The target is a uniaxial stress of -1.5 GPa for MnCoNi2 (Pmmm), within 0.3 GPa. We calculate with PBEsol in the unnamed plane-wave code to locate the strain along [100] under uniaxial stress that gives it. Runs are available at -1, -0.5, +0.5 and +1 % and at no other setting.

Our first run uses +0.5 % and returns 1.4 GPa.

With the value too high, the study turns to the side that the physics favours, because more stretching needs more tensile stress. It runs -0.5 % and obtains -1.5 GPa. With this the search reaches -1.5 GPa within the tolerance and stops.